I look for a density of states near the Fermi level of 0.94 states/eV per atom, within 0.03 states/eV per atom, among 17 crystals of space group P-6m2 that contain molybdenum. The calculations are done with PBE in FLEUR MaX-R8.1, one crystal at a time. The crystal structures had been relaxed beforehand with a different method, PBEsol. The following table gives the mean atomic mass of the candidates, which is known beforehand.

```
candidate  mean atomic mass (u)
W4MoN5                     90.1
NbMoBr2N2                  62.8
NbMoN2                     54.2
IrMo3                     120.0
Hf3MoN4                    85.9
Mo2AsP                     74.4
MnMo3P4                    58.3
VMo3N4                     49.4
Mn3Pt2Mo3                 105.4
AlMoC2                     36.7
Nb3MoN4                    53.8
Hf2Mo2CN3                  75.4
ZrMo3N4                    54.4
TaMoN2                     76.2
Mg2MoAs2F                  52.2
Li2HfMoO4                  44.0
Zr3MoN4                    53.2
```

Within crystals of space group P-6m2 that contain molybdenum, earlier results point to a trend: the mean atomic mass and the density of states near the Fermi level mostly increase together. I choose the next candidate with this in mind. My first choice is Mo2AsP, with a result of 0.43 states/eV per atom. That is too low, so I turn to a crystal with a higher mean atomic mass: IrMo3, at 120.0 u. It gives 0.95 states/eV per atom. This is close enough to the target of 0.94 states/eV per atom, so I stop here with this crystal after two runs.